**Finding the strain along [001] under uniaxial stress at which SiO2 (P4_12_12) reaches a target density**

For SiO2 (P4_12_12), we searched for the strain along [001] under uniaxial stress yielding a density of 2.18 g/cm³ within 0.01 g/cm³, with each run calculated at the SevenNet-l3i5 level in SevenNet. Runs can be carried out only at -2, -1, 0, +1 and +2 %, with no intermediate settings.

The first run, at 0 %, gives 2.16 g/cm³. It is known that stretching a crystal usually lowers its density. As the value reached so far is too low, the search moves to the side this points to, where −2 % gives 2.21 g/cm³. According to a linear estimate from the last two runs, the target is reached at about −0.8 %. At −1 %, the closest available setting, we find 2.18 g/cm³. The value is within the tolerance, which ends the search.